Our goal is to find, among 15 crystals of four elements, a crystal with a formation energy of -1.863 eV/atom, to within 0.100 eV/atom. The formation energy is calculated with MACE-MPA-0 in MACE, one candidate at a time. We start from what earlier calculations tell us about the mean nearest-neighbour distance of each candidate:

| candidate | structure | mean nearest-neighbour distance (Å) |
|---|---|---|
| PdPt3SiGe3 | Pm | 2.486 |
| BaSrRu2O6 | Fm-3m | 2.178 |
| CoNiRu2Si8 | R3m | 2.368 |
| MgZn2CdSe4 | Cm | 2.532 |
| Ca3Zn3B2N6 | I4mm | 1.786 |
| CsYTi2O6 | P4/mmm | 2.119 |
| Ga4In4As5N3 | P3m1 | 2.296 |
| Ga2In2Sb3P | Amm2 | 2.611 |
| AlIn2BO6 | R32 | 1.673 |
| HfSi2SnO8 | Cmmm | 1.848 |
| Sr2ZrGeO6 | Amm2 | 2.054 |
| LuScAl2O6 | R3 | 1.949 |
| ZrTi2GeO8 | I-4m2 | 1.850 |
| Ca2LaIrO6 | R-3 | 2.107 |
| NbAlNiRu | P4mm | 2.592 |

For crystals of four elements, earlier results suggest that a larger mean nearest-neighbour distance mostly goes with a higher formation energy. That tells us which candidate to try.

First up is NbAlNiRu, with a formation energy of -0.440 eV/atom. The result exceeds the target. The next choice, BaSrRu2O6, has a smaller mean nearest-neighbour distance of 2.178 Å and gives -1.870 eV/atom. This is the crystal we were looking for, so the search ends here.